We look for a crystal with a density of 4.554 g/cm³, within 0.300 g/cm³, among 11 crystals of space group Amm2. Each candidate is calculated separately with r2SCAN, using VASP 6.6.1. The mean atomic mass of each candidate is known beforehand and appears in the table below.

| candidate | mean atomic mass (u) |
|---|---|
| Sc2Al3GaN6 | 27 |
| W2Mo2Si5Ge3 | 76 |
| Sc2Al3InN6 | 31 |
| Ta3Nb3Ga4 | 110 |
| Na3TaNb2O9 | 39 |
| HfTiPb2O6 | 74 |
| AlGaIn2Sb3As | 96 |
| WSiGe | 95 |
| NbSi3Ge2C2 | 43 |
| LiHf2FeO6 | 52 |
| AlGa2InAs4 | 73 |

Among crystals of space group Amm2, a higher mean atomic mass has mostly gone together with a higher density in earlier results, and the search uses this as a guide.

Starting with Na3TaNb2O9, we obtain 5.177 g/cm³. To bring the value down toward the target, we move to a lower mean atomic mass with Sc2Al3InN6, whose mean atomic mass is 31 u. Its result is 5.007 g/cm³. The result lies above the target, so the next choice is Sc2Al3GaN6, with a lower mean atomic mass of 27 u. This gives 4.659 g/cm³. The result falls within the tolerance, so this crystal is the one sought, found after three runs.